Searching among crystals of four elements for a crystal with a set maximum zone-centre phonon frequency without LO shift

I search 9 crystals of four elements for a maximum zone-centre phonon frequency without LO shift of 303.9 cm⁻¹, within 20.0 cm⁻¹, calculating each candidate in turn with PBEsol in GPAW 26.7.0. From earlier calculations I already have the volume per atom for every candidate:

<table>
<tr><th>candidate</th><th>structure</th><th>volume per atom (Å³)</th></tr>
<tr><td>CdPb2SeS2</td><td>P3m1</td><td>24.35</td></tr>
<tr><td>GeSnTeSe</td><td>Cm</td><td>26.18</td></tr>
<tr><td>GeSnSeS</td><td>Pmc2_1</td><td>22.64</td></tr>
<tr><td>KScTi2O6</td><td>P4/mmm</td><td>11.28</td></tr>
<tr><td>AlInBiAs</td><td>Pmm2</td><td>29.70</td></tr>
<tr><td>Ga2CdSnAs4</td><td>I-42m</td><td>25.36</td></tr>
<tr><td>Sr2ZrSnO6</td><td>I4/m</td><td>13.43</td></tr>
<tr><td>CsRbTeI6</td><td>F-43m</td><td>42.98</td></tr>
<tr><td>ZrHfTeO3</td><td>Pmm2</td><td>17.84</td></tr>
</table>

Earlier results for crystals of four elements show that those with a larger volume per atom mostly have a smaller value of maximum zone-centre phonon frequency without LO shift. I use this to choose the next candidate. The first candidate is CsRbTeI6, with a maximum zone-centre phonon frequency without LO shift of 164.0 cm⁻¹. That is too low, so I take a crystal with a smaller volume per atom next: AlInBiAs, whose volume per atom is 29.70 Å³. It gives 309.7 cm⁻¹. With this crystal the search is complete after two runs.